Crystals of space group Cm: selection by density

Among 10 crystals of space group Cm, a crystal with a density of 4.45 g/cm³, to within 0.20 g/cm³, was sought. Candidates were calculated one after another with PBE, using SIESTA. For all candidates, the mean atomic mass was available beforehand. The values are listed below.

```
candidate	mean atomic mass (u)
Ba2Zr3HfSn2O12	58
ScGa2N3	38
Bi3Sb5	154
CoNi2RuSi8	42
Ta3Ge3SnC	111
Si11Ge2SnC2	37
LuAlGa2O6	44
Mg3HgS4	50
Na3Cu5O4	38
TiTa2PbSe8	104
```

Earlier work on crystals of space group Cm had shown a general tendency for a higher mean atomic mass to accompany a higher density, and the search followed this tendency.

1. The first candidate was Si11Ge2SnC2, whose density came out as 3.26 g/cm³.
2. The value lay below the target, so the search moved to a higher mean atomic mass. For Ba2Zr3HfSn2O12, with 58 u, the calculation gave 6.40 g/cm³.
3. By a linear estimate from the two latest results, the target corresponds to a mean atomic mass of about 45 u. The closest remaining candidate, LuAlGa2O6 at 44 u, yielded 6.08 g/cm³.
4. The value lay above the target, so the search moved to a lower mean atomic mass. For Na3Cu5O4, with 38 u, the calculation gave 4.32 g/cm³.

This result identified the crystal that had been sought, after four runs.